# A search over biaxial strain in the (0001) plane for the wanted density of CaSnBi2O6 (R-3)

Here is the question. At which biaxial strain in the (0001) plane does the density of CaSnBi2O6 (R-3) reach 7.589 g/cm³, within 0.020 g/cm³? We answer it with AM05 calculations in VASP 6.6.1. The catch is that runs exist for -1.5, -0.75, 0, +0.75 and +1.5 % and for nothing in between.

First try: 0 %. That gives 7.411 g/cm³.

Right now we are too low. From physics, stretching a crystal usually lowers its density. So the next run should use -1.5 %. That run gives 7.578 g/cm³. This is close enough to 7.589 g/cm³. We are done, after two runs.